This entry tracks a search over biaxial strain in the (0001) plane for CdTe (wurtzite). The target is a strain normal to the plane of -0.8 % within 0.1 %, and each run uses PBEsol in GPAW. Available settings for the runs: -1, -0.5, +0.5 and +1 %, and no others.

First run at -1 %: 0.8 %. Result too high at this point. It is known that a crystal that is stretched in a plane usually gets thinner across it. Following that, +0.5 % was tried and gave -0.4 %. Fitting a straight line to the last pair of runs points to about +1.00 %. At +1 %, the nearest setting on offer, the result is -0.8 %. This meets the tolerance. Search finished.

Every run mentioned above appears in the table below, in run order.

\begin{tabular}{lr}
\hline
strain (\%) & normal strain (\%) \\
\hline
-1 & 0.8 \\
0.5 & -0.4 \\
1 & -0.8 \\
\hline
\end{tabular}